### Which of the crystals of two elements has the wanted minimum direct gap

Among 10 crystals of two elements, one is wanted with a minimum direct gap of 2.1 eV, give or take 0.1 eV. The minimum direct gap comes from WC calculations in GPAW, run for one candidate at a time. Before these calculations, all structures had been relaxed with PBE+D3(BJ).

To guide the choice, the mean atomic mass is known for all candidates:

| candidate | mean atomic mass (u) |
|---|---|
| SnF4 (I4/mmm) | 38.9 |
| PbF4 (I4/mmm) | 56.6 |
| GeF4 (I4/mmm) | 29.7 |
| HfS2 (CdI2 type) | 80.9 |
| CdCl2 (R-3m) | 61.1 |
| TiF4 (I4/mmm) | 24.8 |
| MoS2 (R3m) | 53.4 |
| AuBr (I4_1/amd) | 138.4 |
| HfSe2 (CdI2 type) | 112.1 |
| MoSe2 (P6_3/mmc) | 84.6 |

The choice here is guided by earlier results for crystals of two elements, where a higher mean atomic mass has mostly come with a smaller minimum direct gap. First up is TiF4, with a result of 3.0 eV. That is too high, so the next candidate has a higher mean atomic mass: PbF4, with 56.6 u. It gives 2.2 eV. PbF4 comes in at 2.2 eV, which meets the target.